I looked for the strain along [100] under uniaxial stress at which the volume per atom of Sr2ScTaO6 (Pmm2) hits 13.77 Å³ (tolerance 0.01 Å³), using PET-OMat-S in UPET. Runs are only available at 0, +0.5, +1 and +1.5 %.

Starting at +0.5 %: 13.71 Å³. Since stretching a crystal usually gives it more volume and the value so far is too low, +1.5 % is the next setting to try. It gives 13.78 Å³. This is within the tolerance, and the search is done.